Let us ask at what biaxial strain in the (0001) plane the band gap of WMoTe4 (P-6m2) equals 0.292 eV, allowing a tolerance of 0.020 eV. The answer comes from calculations with PBEsol, made in FLEUR. All crystal structures were first relaxed with a different method, namely rev-vdW-DF2, and then used in these calculations. We are restricted to the settings 0, +1.5, +3 and +4.5 %, since these are the only ones for which calculations can be run.

We begin at 0 % and obtain 0.723 eV.

A value that is too high at the very edge of the range leaves only one side to search. Of the settings on that side, +3 % comes next. It gives 0.481 eV.

A linear estimate from the last two runs places the target near +5.3 %. We take the nearest available setting, +4.5 %, and obtain 0.282 eV.

The result meets the target of 0.292 eV within the tolerance, which ends the search after three runs.

The table below lists every run described above, in the order in which it was made.

| strain (%) | band gap (eV) |
|---|---|
| 0 | 0.723 |
| 3 | 0.481 |
| 4.5 | 0.282 |